Search for a chosen change in volume per atom among point defects in crystals that contain arsenic

Which of 9 point defects in crystals that contain arsenic has a change in volume per atom of 1.6 %, within 0.1 %? The change in volume per atom is calculated for one candidate at a time, with PBE in SIESTA 5.4.2.

The following table shows the distance to the site's neighbours for each candidate, taken from earlier calculations.

```
candidate	crystal structure	defect	mean distance to neighbours (Å)
Rb2Ca2SbAs	P4mm	25% Ba, +1.5% biaxial strain in the (001) plane	4.0749
BeGeAsP	R3m	25% S	2.2644
Al3Ga4As7	Cm	Ge-doped, cell of 28 atoms	2.5756
Ca2Y2As2C	P-6m2	12.5% Se	3.0177
Ga4As3P	Cm	12.5% Si	2.4546
In5AsP4	R3m	8.33% S	2.6989
AlGaAsN	P3m1	11.1% C	1.9856
GaIn2As3	I-4m2	25% Sn	2.7258
GaInAsN	Pmm2	12.5% Si, −2% biaxial strain in the (100) plane	2.4409
```

Among point defects in crystals that contain arsenic, a larger distance to the site's neighbours mostly goes with a larger change in volume per atom, according to earlier results. The search made use of this.

Ge-doped Al3Ga4As7 is calculated first. Its change in volume per atom comes out as 1.4 %. This falls short of the target. In5AsP4 with 8.33% S is chosen next, since its distance to the site's neighbours of 2.6989 Å is larger. The result is 1.5 %. The crystal meets the condition. The search took two runs.